Task: find the strain along [100] under uniaxial stress at which the minimum direct gap of SiSn3O8 (P2) reaches 1.62 eV, within 0.01 eV. Calculations use PBEsol in VASP 6.6.1. The calculations cover 0, +1, +2 and +3 %. No other settings are available.

At 0 %, the first calculation gives 1.66 eV.
Run one was made at an extreme setting and came out too high. That leaves settings on one side only. +2 % is next, with a result of 1.57 eV.
A linear estimate puts the target near +0.9 %. The run at +1 %, the nearest available, gives 1.62 eV.
This falls within the tolerance, and the search is done.